Searching crystals that contain potassium for a chosen static permittivity

Here the question is which of 12 crystals that contain potassium reaches a static permittivity of 9, within 1. We answer it by calculating one candidate after another with r2SCAN+D3(BJ)-ATM in the unnamed plane-wave code.

Previous calculations fix the minimum direct gap of every candidate. The table below gathers these results.

| candidate | minimum direct gap (eV) |
|---|---|
| KF (rock salt) | 6.989 |
| K3TaO8 (I-42m) | 4.146 |
| CsKNb2O6 (R3m) | 3.199 |
| KNaNb2O6 (R3m) | 2.733 |
| K5CuSb2 (R-3m) | 1.526 |
| KBrO3 (R3m) | 4.119 |
| K2Al2Sb2O7 (P-3m1) | 4.033 |
| K2S3 (Cmc2_1) | 1.654 |
| KLaZnH6 (P3m1) | 2.065 |
| RbKNb2O6 (R3m) | 2.836 |
| KMgF3 (cubic perovskite) | 8.690 |
| KNbO3 (R3m) | 3.599 |

Among crystals that contain potassium, a larger minimum direct gap mostly goes with a lower static permittivity, as earlier results show. The search uses this to pick candidates.

First in line is CsKNb2O6, with a calculated static permittivity of 18. The value lies above the target, and K3TaO8, with a larger minimum direct gap of 4.146 eV, comes next. The calculation yields 9. This crystal is the one the search looks for, so the search ends.